**Screening crystals of space group P4mm for a given formation energy**

Which of 11 crystals of space group P4mm has a formation energy of -1.3536 eV/atom, within 0.0700 eV/atom? The formation energy is calculated for one candidate at a time, with LDA in SIESTA.

Earlier calculations give the mean nearest-neighbour distance of each candidate. The table below lists them.

| candidate | mean nearest-neighbour distance (Å) |
|---|---|
| Li2Be2SiS | 2.35 |
| Na2Au2TeSe | 2.89 |
| Li2Be2GeS | 2.36 |
| GeSnCl2O2 | 2.38 |
| GaInO2 | 2.04 |
| Na6Cr2BrClO8 | 2.00 |
| Ag2Au3Pt | 2.81 |
| ZnSn3O4 | 2.07 |
| Li2Be2CS | 2.05 |
| BaZrNbPbO6 | 2.19 |
| MgSnO3 | 2.01 |

Among crystals of space group P4mm, a larger mean nearest-neighbour distance mostly goes with a higher formation energy, according to earlier results. The search made use of this.

The search starts with MgSnO3. The result is -2.0325 eV/atom.

This falls short of the target. BaZrNbPbO6 is chosen next, since its mean nearest-neighbour distance of 2.19 Å is larger. The result is -3.1069 eV/atom.

Contrary to the rule of thumb, BaZrNbPbO6 gives a result further from the target. The mean nearest-neighbour distance does not account for everything. The search continues. To raise the result, we choose a crystal with a larger mean nearest-neighbour distance, Na2Au2TeSe at 2.89 Å, which gives -0.4345 eV/atom.

The result is too high. The next crystal, GeSnCl2O2, has a smaller mean nearest-neighbour distance of 2.38 Å. It yields -1.3060 eV/atom.

This is the crystal that was looked for. No further crystals were checked.